Among 12 films with (001) faces, the one with an electron affinity of 4.05 eV, within 0.10 eV, was sought. The electron affinity was calculated for one candidate at a time at the PBE level with GPAW. The following table lists the candidates together with their band gap, taken from earlier calculations.

```
candidate      crystal structure                     film  band gap (eV)
YVO4(001)                 I4_1/a                   11.3 Å          2.640
TiCu4S4(001)               I-42m                   16.0 Å          0.971
MgTi2O5(001)                Cmcm                    5.1 Å          2.750
HfCdO3(001)                 C2/m                   14.1 Å          2.547
ZrGeSeO3(001)                  –  11 Å, Se at the surface          0.300
Si3Ge(001)                  P2/m         20.3 Å, H-capped          0.576
KF(001)                rock salt                   13.5 Å          5.174
SnSe2(001)                 Fd-3m                    5.5 Å          0.653
GeSnO4(001)               P2_1/c                    7.5 Å          0.836
Na2SO4(001)                 Fddd                   12.5 Å          4.724
HfTiO4(001)               P2_1/c                   10.4 Å          2.529
ScTaO4(001)                 P2/c                    7.7 Å          2.991
```

Among films with (001) faces, a larger band gap has been found in earlier results to go mostly with a smaller electron affinity, and the selection was guided accordingly.

The first candidate was SnSe2(001), for which an electron affinity of 4.86 eV was obtained.

This result is too high, so a crystal with a larger band gap was chosen next: TiCu4S4(001), whose band gap is 0.971 eV. It gave 4.60 eV.

The result lay above the target. Accordingly, a candidate with a larger band gap was selected, namely HfTiO4(001) (2.529 eV), which gave 4.04 eV.

Agreement within the tolerance was thereby obtained, and the search among the crystals was ended after three runs.